Which of 13 crystals that contain carbon has a Young's modulus of 398.9 GPa, within 10.0 GPa? The candidates are calculated one by one with PET-MAD-S 1.6 in UPET.

The following table lists the formation energy of the candidates, taken from earlier calculations.

| candidate | structure | formation energy (eV/atom) |
|---|---|---|
| GeSn4C | Cm | 0.4236 |
| Mo4C3 | Cmmm | -0.0444 |
| Ti2Ta3C5 | I4/mmm | -0.8928 |
| LaYCF | R3m | -1.7541 |
| Hf2TiNbC4 | C2/m | -1.0139 |
| Ti3Ta2NbC6 | P3m1 | -0.9139 |
| Pb3C | P-4m2 | 0.8153 |
| Ta2NbCN2 | Amm2 | -1.0193 |
| TaSiC2 | R-3m | 0.1475 |
| Si3SnC4 | P-43m | 0.0314 |
| TaC | P6_3/mmc | -0.6249 |
| Ge3Sn5C2 | Cm | 0.5601 |
| HfWC | P3m1 | -0.4866 |

For crystals that contain carbon, earlier results indicate that the Young's modulus is mostly lower where the formation energy is higher. The choice of the next candidate follows this.

Starting with HfWC, the calculation gives a Young's modulus of 287.4 GPa. The result lies below the target. Moving to a lower formation energy, the next candidate is Ta2NbCN2, at -1.0193 eV/atom, and it gives 406.3 GPa. The result matches the target of 398.9 GPa, so this is the crystal that was looked for.